### Tuning the Drude plasma energy of MgB2 (P6/mmm) by strain along [0001] under uniaxial stress

At which strain along [0001] under uniaxial stress does the Drude plasma energy of MgB2 (P6/mmm) come to 6.961 eV, within 0.006 eV? Calculations with PBE in VASP 6.6.1 answer this. Runs are available only at the following settings: -1.6, -0.8, 0, +0.8 and +1.6 %.

The first run, at -0.8 %, gives 7.064 eV. That is too high. One run does not show which way to go, so a second run follows at +0.8 %. It gives 7.004 eV. A linear estimate based on the last two runs suggests +1.95 %. Since +1.6 % is the nearest setting available, that is where the next run goes. It gives 6.964 eV. The result lies within the tolerance, and the search is finished.